The net spin moment per atom was to come to 1.131 μB, within 0.040 μB, for one of 12 crystals of the NiAs type. The candidates were calculated singly with PBEsol in Quantum ESPRESSO. Earlier calculations had already given the density of states near the Fermi level of every candidate. These values are listed below.

| candidate | DOS within 0.2 eV of the Fermi level (states/eV per atom) |
|---|---|
| FePd | 0.89 |
| FeAs | 0.90 |
| CoPd | 1.01 |
| CoAg | 1.15 |
| CrSe | 0.72 |
| MnAs | 0.70 |
| MnN | 0.92 |
| CrS | 0.77 |
| CoCu | 1.00 |
| MnBi | 0.47 |
| CoRh | 1.30 |
| FeSb | 0.92 |

The candidates were ordered using earlier results for crystals of the NiAs type: in those, a higher density of states near the Fermi level mostly meant a smaller net spin moment per atom.

The search began with FePd, which gave 1.617 μB.

The value was above the target. A higher density of states near the Fermi level was needed, and CoPd, at 1.01 states/eV per atom, gave 1.135 μB.

This crystal met the target within the tolerance, so the search ended here.